# Finding the biaxial strain in the (0001) plane that gives ZrSi (NiAs type) a chosen strain normal to the plane

Which biaxial strain in the (0001) plane yields a strain normal to the plane of -1.0 % (within 0.1 %) for ZrSi (NiAs type)? We answer with PET-OMat-S calculations in UPET 0.3.1. Runs are possible at -1.6, -0.8, +0.8 and +1.6 %, and at no other setting.

At +0.8 %, the first calculation yields -0.5 %.

We know that a crystal that is stretched in a plane usually gets thinner across it. With the current value too high, this points to +1.6 %, which yields -1.0 %.

With this run the target -1.0 % is met within the tolerance. The search is complete after two runs.